Target: a lattice parameter a of 4.0646 Å for Al2Ni2CuRu (P-4m2), with a tolerance of 0.0100 Å. We vary the pressure and calculate each case with PBEsol in VASP. The settings we can actually compute are 0, 5, 10 and 20 GPa, and no others.

Run one, at 0 GPa: 4.1164 Å. The value so far is too high. Since pressure usually shortens the lattice parameters, the next setting to try is 5 GPa, and it gives 4.0592 Å.

That is inside the tolerance. No further runs are needed. If we interpolate, the exact value 4.0646 Å falls at roughly 4.53 GPa.